### Target effective hole mass in crystals that contain aluminium

The effective hole mass of 14 crystals that contain aluminium is calculated one by one with PBE (Quantum ESPRESSO 7.5) until one reaches 1.209 mₑ within 0.090 mₑ.

Candidates with their band gap, as calculated before:

\begin{tabular}{lr}
\hline
candidate & band gap (eV) \\
\hline
ScAl3O6 (Cm) & 4.335 \\
YScAl2O6 (P-3m1) & 3.830 \\
Al5InAs5P (Cm) & 1.454 \\
LiAlO2 (P4\_12\_12) & 4.662 \\
AlIn3B2N6 (P31m) & 0.762 \\
ScAlInN3 (P-3m1) & 1.017 \\
Sc3Al3In2N8 (Cm) & 1.885 \\
Sc2AlIn2BN6 (Cm) & 1.315 \\
Al5GaN6 (R3) & 3.564 \\
Al2GaBAs4 (P-42m) & 0.480 \\
YSc4AlN6 (C2) & 0.309 \\
BaAl2SnO6 (R32) & 0.329 \\
TaAlPb2O6 (Pmm2) & 1.636 \\
Al3Ga2Sb4As (Imm2) & 0.442 \\
\hline
\end{tabular}

Among crystals that contain aluminium, those with a larger band gap have mostly had a larger effective hole mass in earlier results, so the search uses band gap as a guide.

Began with Al3Ga2Sb4As, which gives 0.090 mₑ. To bring the result up, Sc3Al3In2N8 is calculated next, with a larger band gap of 1.885 eV. It gives 0.928 mₑ. Below target, so larger band gap next: Al5GaN6, band gap 3.564 eV, gives 0.682 mₑ. Al5GaN6 moved the result away from the target, against the rule of thumb. Band gap does not decide alone. Search continues. To bring the result up, ScAl3O6 is calculated next, with a larger band gap of 4.335 eV. It gives 2.447 mₑ. From the last two results, linearly, target at band gap ≈ 3.794 eV. YScAl2O6 comes closest with 3.830 eV and gives 1.200 mₑ. This crystal fits. No further candidates checked.